To find a crystal with a maximum zone-centre phonon frequency without LO shift of 208 cm⁻¹, within 20 cm⁻¹, among 12 crystals that contain indium, we calculate the maximum zone-centre phonon frequency without LO shift of the candidates one by one, with PBEsol in VASP 6.6.1.

The table below gives the mean nearest-neighbour distance of the candidates, as found in earlier calculations.

| candidate | mean nearest-neighbour distance (Å) |
|---|---|
| AlInAs2 (R3m) | 2.500 |
| Y2ScInN4 (I-4m2) | 2.309 |
| KInSn (half-Heusler) | 3.162 |
| YAlInN3 (P2_1) | 1.997 |
| InAs (Pa-3) | 2.625 |
| Ga2InP3 (P3m1) | 2.380 |
| Al2InBN4 (P3m1) | 1.798 |
| In2Cd (C2/m) | 3.137 |
| LiInPt2 (P4/mmm) | 2.754 |
| ZnIn2S4 (I-4) | 2.375 |
| In3As2P (Imm2) | 2.578 |
| NaInSe2 (R-3m) | 2.823 |

We are guided by earlier results for crystals that contain indium, in which those with a larger mean nearest-neighbour distance mostly show a lower maximum zone-centre phonon frequency without LO shift.

For AlInAs2, the first candidate, the maximum zone-centre phonon frequency without LO shift is 347 cm⁻¹. Too high. The next candidate, LiInPt2, has a larger mean nearest-neighbour distance of 2.754 Å and gives 384 cm⁻¹. With LiInPt2, the value went the wrong way despite the rule of thumb. Evidently the mean nearest-neighbour distance is not the only factor, and the search goes on. We are above the target, so we move to a larger mean nearest-neighbour distance and take In2Cd (3.137 Å). The result is 111 cm⁻¹. We are below the target, so we move to a smaller mean nearest-neighbour distance and take NaInSe2 (2.823 Å). The result is 201 cm⁻¹. This crystal satisfies the requirement, and we can stop after four runs.